The aim is to find, among 14 crystals of space group P2/m, one with a Young's modulus of 253 GPa (tolerance 9 GPa). Candidates are calculated one by one using MACE-MPA-0 in MACE 0.3.16.

Values of volume per atom from earlier calculations are listed for every candidate below.

<table>
<tr><th>candidate</th><th>volume per atom (Å³)</th></tr>
<tr><td>Y6ScInN8</td><td>14.16</td></tr>
<tr><td>KYSO</td><td>22.47</td></tr>
<tr><td>Co3Ni</td><td>10.88</td></tr>
<tr><td>TiTa2NbN4</td><td>10.56</td></tr>
<tr><td>InAg7O4</td><td>18.95</td></tr>
<tr><td>Fe5Co2NiPt2</td><td>12.68</td></tr>
<tr><td>ZnFe6Ge</td><td>12.47</td></tr>
<tr><td>MnFe3NiPt3</td><td>13.69</td></tr>
<tr><td>Ba4SnPbO8</td><td>18.15</td></tr>
<tr><td>Ni2AgAu</td><td>14.60</td></tr>
<tr><td>Sn4Te2SeS</td><td>29.47</td></tr>
<tr><td>MnFe2Co2Ni7</td><td>11.26</td></tr>
<tr><td>CuAuSnBi</td><td>22.87</td></tr>
<tr><td>NbWMo2</td><td>16.36</td></tr>
</table>

Among crystals of space group P2/m, a larger volume per atom has mostly gone with a lower Young's modulus in earlier results. The search used this as a guide.

The first candidate is MnFe3NiPt3, with a Young's modulus of 218 GPa.

As the result falls short of the target, the next candidate has a smaller volume per atom. MnFe2Co2Ni7 (11.26 Å³) yields 254 GPa.

At 254 GPa, MnFe2Co2Ni7 is close enough to 253 GPa, which concludes the search after two runs.